Suppose we need a volume per atom of 28.96 Å³, within 0.90 Å³, and have 14 crystals that contain magnesium to choose from. Using PET-OMAD-S in UPET, we calculate the volume per atom of one candidate after another.

We already have the mean atomic mass for all of them, as listed below.

\begin{tabular}{lrr}
\hline
candidate & structure & mean atomic mass (u) \\
\hline
MgZn3Se4 & P-43m & 67 \\
MgZrOs2C4 & P4mm & 68 \\
Mg2ZnCd4Se7 & R3m & 80 \\
Na4MgInPb2 & P-6m2 & 81 \\
CsKMgSe2 & P-4m2 & 71 \\
Cs8Mg4SbAs3I4 & P1 & 101 \\
SrMg2Bi2 & P-3m1 & 111 \\
CaMgGe & half-Heusler & 46 \\
Na8MgIn3Pb4 & P-6m2 & 86 \\
Mg4CdAg5 & P4/mmm & 75 \\
MgPbSe2 & P6\_3mc & 97 \\
MgO & wurtzite & 20 \\
Mg3ZnSe4 & Cm & 57 \\
MgGeC2N4 & C2/m & 22 \\
\hline
\end{tabular}

Among crystals that contain magnesium, a higher mean atomic mass mostly goes with a larger volume per atom, according to earlier results. This helps us choose.

1. Candidate one is SrMg2Bi2, and its volume per atom is 31.32 Å³.
2. Too high. We pick a crystal with a lower mean atomic mass, Cs8Mg4SbAs3I4 (101 u), and get 42.77 Å³.
3. The rule of thumb fails for Cs8Mg4SbAs3I4: its result moved away from the target. The mean atomic mass is not the whole story, so we go on. To come down, we choose Mg3ZnSe4, whose mean atomic mass is lower, at 57 u. Its result is 25.19 Å³.
4. The last two results give a linear estimate of about 66 u for the mean atomic mass. Of the remaining crystals, MgZn3Se4, at 67 u, is nearest, and it gives 23.29 Å³.
5. This is a step in the wrong direction: MgZn3Se4 breaks the rule of thumb. More than mean atomic mass matters here, and we keep looking. Since the value is too low, the next candidate has a higher mean atomic mass: Na8MgIn3Pb4 with 86 u, giving 29.58 Å³.

This crystal meets the target within the tolerance, and the search ends after five runs.